In this example we search for a value of the pressure. At that value, the lattice parameter c of Ga2In3BN6 (P3m1) should be 16.8823 Å, give or take 0.0100 Å. We use GFN1-xTB in tblite for every run. Only the following settings can be chosen for a run: 0, 2.5, 5 and 7.5 GPa.

The first run is at 0 GPa. It gives 17.0849 Å. The current value is too high. Here the physics helps, since pressure usually shortens the lattice parameters. The next setting is therefore 2.5 GPa. It gives 17.0066 Å. A straight line through the two latest points crosses the target at roughly 6.5 GPa. So we go to 7.5 GPa, the nearest setting. This gives 16.8778 Å. The result is close enough to the target of 16.8823 Å. We can stop the search now.